## Locating the strain along [0001] under uniaxial stress at which BN (wurtzite) attains a target minimum direct gap

For BN (wurtzite), we seek the strain along [0001] under uniaxial stress that yields a minimum direct gap of 8.19 eV to within 0.01 eV, by means of PBE calculations in CP2K. No settings other than 0, +0.5, +1 and +1.5 % were included in the calculations.

An initial run at 0 % yields 8.21 eV.
The starting setting lay at the end of the available range and produced a value that was too high. Only settings on one side are thus admissible, and +0.5 %, tested next, gives 8.19 eV.
The target is reproduced within the tolerance, and the search terminates at this point.